**Finding the share of Mn replaced by Fe that gives LiMnAsO4 (Pnma) the net spin moment per atom we want**

We want the share of Mn replaced by Fe at which the net spin moment per atom of LiMnAsO4 (Pnma) reaches 0.67 μB, within 0.01 μB, and we find it with PBE+U calculations in SIESTA 5.4.2. The geometry comes from another method: we relax each crystal structure with PBE before computing anything else. The runs are limited to 0, 25, 50, 75 and 100 %, and nothing in between.

Running first at 75 %, we get 0.61 μB. That is too low, and one run doesn't tell us which way to go, so we try 25 % next, which gives 0.68 μB. We now hit 0.67 μB within the tolerance, which finishes the search after two runs. An interpolation between the runs gives about 32.1 % for exactly 0.67 μB.